There are 13 films that contain oxygen to choose from, and the target is an ionisation energy of 6.936 eV, within 0.100 eV. Each candidate gets its own PBEsol+D3(BJ) calculation in SIESTA 5.4.2. The atoms sit where a prior relaxation with PBEsol placed them.

For every candidate, the band gap is known from previous calculations:

| candidate | crystal structure | film | band gap (eV) |
|---|---|---|---|
| Sb2O3(001) | Pccn | 8.1 Å | 2.006 |
| Al2O3(100) | C2/m | 17.3 Å | 4.217 |
| InGaZnO4(11-20) | R3m | 8.3 Å | 1.490 |
| NaAgO2(100) | C2/m | 11.2 Å | 0.551 |
| Mg3ZnO4(010) | C2/m | 7.5 Å | 1.424 |
| MgGeO3(100) | Pnma | 10.3 Å | 2.005 |
| SnO2(100) | I4/m | 10.7 Å | 0.807 |
| SiGeO4(110) | I4_1md | 6.5 Å | 2.911 |
| GeO2(110) | rutile | 6.3 Å | 1.774 |
| In2Ag3BiO6(010) | C2/m | 10.2 Å | 1.605 |
| Si2N2O(010) | Cmc2_1 | 5.5 Å | 2.669 |
| Ga2O3(100) | C2/m | 17.9 Å | 2.125 |
| SiO2(110) | C222_1 | 4.4 Å | 5.659 |

A useful pattern holds for films that contain oxygen in earlier results: a larger band gap mostly comes with a higher ionisation energy.

First up is In2Ag3BiO6(010), with a result of 5.043 eV. Below the target, then. Next in line is Al2O3(100), chosen for its larger band gap of 4.217 eV, and it gives 6.949 eV. That matches the target of 6.936 eV, so this crystal is the one sought.